At what biaxial strain in the (001) plane does the minimum direct gap of ZnInSiN3 (Cc) come to 1.938 eV, within 0.008 eV? Calculations with PBE in GPAW answer this. The crystal structures had been relaxed beforehand with r2SCAN. The available settings are limited to -1.2, 0, +1.2 and +2.4 %.

Starting at +2.4 %, the result is 1.783 eV. The first run already used a setting at one end of the range, and its result came out too low. That leaves only the settings on one side, so the next run uses 0 %, which gives 1.921 eV. The change helped but fell short, so we continue in the same direction to −1.2 %, which yields 1.940 eV. This lies within the tolerance around the target of 1.938 eV, and the search stops after three runs.